Search over biaxial strain in the (001) plane for a target strain normal to the plane of HfTa3NbC5 (Imm2)

The aim was to find the biaxial strain in the (001) plane at which the strain normal to the plane of HfTa3NbC5 (Imm2) reached 0.6 %, within 0.1 %. This was answered with PET-OMat-S calculations in UPET. Only the settings -1.5, -0.75, +0.75 and +1.5 % were available for the runs.

At +1.5 %, the first run gave -1.0 %. With the value so far too low, the search moved to the side indicated by the physics, because a crystal that is stretched in a plane usually gets thinner across it. The run at +0.75 % gave -0.5 %. A straight line through the last two runs reached the target at about -0.90 %. The nearest setting available, -0.75 %, gave 0.5 %. This was within the tolerance, and the search ended after three runs.

A record of all runs, in the order in which they were performed, is given below.

```
strain (%)	normal strain (%)
1.5	-1.0
0.75	-0.5
-0.75	0.5
```